Finding the pressure that gives ScGaSi2O7 (C2) a chosen lattice parameter b

We searched for the pressure that gave ScGaSi2O7 (C2) a lattice parameter b of 8.0798 Å, within 0.0200 Å. The calculations used PET-OMAD-S in UPET 0.3.1. Runs were possible only at 0, 5, 10 and 15 GPa.

The search began at 0 GPa, which gave 8.3018 Å.

We had a value that was too high. The physics was clear: pressure usually shortens the lattice parameters. So 5 GPa came next. Its result was 8.1912 Å.

Fitting a straight line to the last two points gave about 10.0 GPa. At 10 GPa, the nearest available setting, the value was 8.0762 Å.

The result was close enough to the target of 8.0798 Å. The search ended after three runs.